### Finding the right biaxial strain in the (100) plane for a chosen in-plane stress in Al2In2SbAs2P (Pm)

At which biaxial strain in the (100) plane does the in-plane stress of Al2In2SbAs2P (Pm) reach -0.88 GPa, to within 0.20 GPa? Calculations with PBE in VASP can answer that. The search is confined to -2, -1, +1 and +2 %, as these are the only settings at which runs can be made.

At +2 %, the starting point, the result is 1.57 GPa.

It is well established that more stretching needs more tensile stress. Given that the current value is too high, +1 % is the natural next choice, and it yields 0.81 GPa.

Drawing a straight line through the last two results points to roughly -1.2 %. The closest setting on offer, -1 %, yields -0.86 GPa.

That meets the target within the tolerance, so no further runs are needed.